r2SCAN+D3(BJ) calculations in GPAW, one candidate at a time, are used to find which of 11 crystals that contain potassium has a minimum direct gap of 2.88 eV to within 0.20 eV. Known formation energies of the candidates, from earlier calculations:

| candidate | structure | formation energy (eV/atom) |
|---|---|---|
| K2CdH2Br2 | P4/mmm | -1.00 |
| K2SnI4BrCl | I4mm | -1.36 |
| KMgBiH6 | P3m1 | 0.08 |
| K2CdBr2F2 | P4/mmm | -2.28 |
| K2BaS2 | P-3m1 | -1.76 |
| K2CdCl2F2 | P4/mmm | -2.35 |
| KMgF3 | cubic perovskite | -3.61 |
| KLiTe | P4/nmm | -1.28 |
| K2CdI2F2 | P4/mmm | -2.14 |
| KLi2Sb | Heusler | -0.66 |
| KGeI3 | cubic perovskite | -1.02 |

Earlier results for crystals that contain potassium show that those with a higher formation energy mostly have a smaller minimum direct gap. This guides the choice of the next candidate.

The first candidate is K2SnI4BrCl. Its minimum direct gap comes out as 0.74 eV.

The result is too low. Moving to a lower formation energy, K2CdCl2F2 at -2.35 eV/atom gives 4.82 eV.

A straight line through the last two results puts the target at a formation energy of about -1.88 eV/atom. Nearest remaining: K2BaS2 (-1.76 eV/atom), which gives 3.34 eV.

The search ended without a match. Based on the results so far and the search rule, the wanted crystal should have a formation energy between -1.76 eV/atom and -1.36 eV/atom, but none of the untried candidates falls in that range. The closest result was that of K2BaS2, at 3.34 eV.